### Searching crystals of space group Pm for a given formation energy

The question is which of 11 crystals of space group Pm has a formation energy of -0.5761 eV/atom, within 0.0600 eV/atom. I calculated the formation energy one candidate at a time with PBE in Quantum ESPRESSO.

I collected the volume per atom of the candidates from earlier calculations in this table:

| candidate | volume per atom (Å³) |
|---|---|
| ZrHfSi2O8 | 10.443 |
| AlGaIn2O6 | 11.576 |
| Pd4SiGe3 | 16.195 |
| ScAlGa2N4 | 12.172 |
| CoPt3Si2Ge2 | 15.178 |
| Al2RhRu | 13.493 |
| Ni2PtRuSi4 | 13.419 |
| Ti2Ta2CN | 13.218 |
| Hf5GeN8 | 15.541 |
| Ti3WSi4 | 14.649 |
| SiGe5P8 | 23.303 |

In earlier results for crystals of space group Pm, the ones with a larger volume per atom mostly had a higher formation energy, which is what I used here. First I calculated Ti2Ta2CN and got -0.8951 eV/atom. That is too low. The next candidate has a larger volume per atom. It is Ti3WSi4, at 14.649 Å³, and it gives -0.5764 eV/atom. So this is the crystal I was looking for.